# Finding the right thickness of a film with (010) faces for a chosen mean nearest-neighbour distance in GaIn3N4 (Cm)

The question here is which thickness of a film with (010) faces brings the mean nearest-neighbour distance of GaIn3N4 (Cm) to 2.022 Å, within 0.001 Å. We answer it with PET-OMat-S calculations in UPET 0.3.1. Results can be obtained for 3.5, 5.2, 7 and 8.7 Å and nothing in between.

The search opens at 3.5 Å, with a result of 1.965 Å.

The opening run sat at one end of the range of settings, and its value was too low. With only one direction left to explore, we move to 5.2 Å, which produces 2.019 Å.

This is closer, but not there yet. The next run goes further, to 7 Å, and gives 2.022 Å.

This meets the target of 2.022 Å within the tolerance, so no further runs are needed. In all, the search took three runs.